**Finding the pressure that gives Ba3ZrTi2O9 (P4mm) a prescribed band gap**

The band gap of Ba3ZrTi2O9 (P4mm) is to be brought to 1.922 eV, with a tolerance of 0.006 eV, by varying the pressure. All values are obtained from vdW-DF2 calculations in SIESTA 5.4.2. The crystal structures had been relaxed with PBEsol before these calculations were made. Calculations can be carried out at the following settings only: 0, 5, 10 and 15 GPa.

A starting value of 1.878 eV is obtained at 5 GPa. The value falls short of the target, but one run does not show which way to go. A further run at 15 GPa is made, and 1.974 eV is obtained. Drawing a straight line through the two most recent results places the target at about 9.6 GPa. The calculation is carried out at 10 GPa, the setting closest to this, giving 1.925 eV. This meets the target: at 10 GPa, the value is 1.925 eV.